At which biaxial strain in the (0001) plane does the minimum direct gap of GaInSe2 (P-6m2) come to 0.45 eV, within 0.03 eV? Calculations with PBEsol+D3(BJ) in SIESTA 5.4.2 are used to answer this. Prior to these calculations, the structures were relaxed with r2SCAN+D3(BJ). Calculations are available only at the following settings: -1.6, -0.8, 0, +0.8 and +1.6 %.

The first run, at −1.6 %, gives 0.85 eV. The first run used the extreme setting at one end of the available range, and its value was already too high. Only settings on one side of it could therefore bring the value down, and the next run used −0.8 %, which gave 0.69 eV. The direction was correct but the step too small. Continuing to 0 % gives 0.54 eV. A linear estimate based on the last two runs points to about +0.48 %, and the nearest available setting, +0.8 %, yields 0.39 eV. The target of 0.45 eV falls between the results for 0 % and +0.8 %, which are neighbouring settings. Both results miss it by more than the tolerance. The nearest is +0.8 %, which gives 0.39 eV. On a straight line between the two, the target corresponds to roughly +0.48 %.